Which share of In replaced by Al brings the density of In2O3 (R-3c) to 6.8 g/cm³, give or take 0.2 g/cm³? Runs with SevenNet-l3i5 in SevenNet settle it. The available runs cover 0, 25, 50, 75 and 100 % and nothing in between.

The first run, at 100 %, gives 3.9 g/cm³.

The search began at one boundary of the settings, where the value proved too low. Moving to the only side left, it tries 75 % and finds 5.0 g/cm³.

The last two results, joined by a straight line, suggest about 34 %. At 25 %, the nearest setting on offer, the value is 6.5 g/cm³.

That step went the right way but not far enough, so the next run goes further, to 0 %. It gives 6.9 g/cm³.

This lies close enough to the target to end the search.